Our aim is to tune the biaxial strain in the (001) plane until the density of Ta2SiGe4Pb (P-42m) equals 7.04 g/cm³ within 0.01 g/cm³, with every step computed using PET-MAD-S 1.6 in UPET. The settings available for the runs are limited to -2, -1, 0, +1 and +2 %.

Starting at 0 %, we obtain 7.09 g/cm³.

The result up to this point is too high. It is known that stretching a crystal usually lowers its density, so the setting has to be shifted accordingly, and with +1 % the calculation gives 7.03 g/cm³. With this result inside the tolerance, the search stops, having taken two runs in total.